Matching a required density of states near the Fermi level within films with (100) faces

I am looking for a crystal among 9 films with (100) faces whose density of states near the Fermi level is 0.61 states/eV per atom, give or take 0.03 states/eV per atom. Each candidate is calculated separately with PBE in Quantum ESPRESSO. Earlier calculations give the mean nearest-neighbour distance for each candidate, as follows.

| candidate | crystal structure | film | mean nearest-neighbour distance (Å) |
|---|---|---|---|
| TiSi2(100) | Fddd | 4.8 Å | 2.4607 |
| Al4CuRh(100) | I422 | 12.1 Å | 2.5144 |
| PtIrO4(100) | Cmmm | 6.4 Å | 1.9917 |
| Zr2Hf3N5(100) | C2/m | 14.0 Å | 2.1823 |
| RhGe(100) | – | 9 Å, Ge at the surface | 2.4686 |
| VNi4Mo(100) | C2/m | 4.2 Å | 2.4537 |
| WP2(100) | C2/m | 7.4 Å | 2.4351 |
| TiMo(100) | Cmmm | 9.5 Å | 2.6176 |
| ZrBrCl(100) | P4/nmm | 9.3 Å | 2.5961 |

Among films with (100) faces, a larger mean nearest-neighbour distance has mostly gone with a higher density of states near the Fermi level in earlier results, so I chose the next candidate on that basis. First run: WP2(100), giving 0.54 states/eV per atom. Below the target, so next comes TiSi2(100), whose mean nearest-neighbour distance is larger at 2.4607 Å. It gives 0.63 states/eV per atom. That matches the target of 0.61 states/eV per atom, and the search ends after two runs.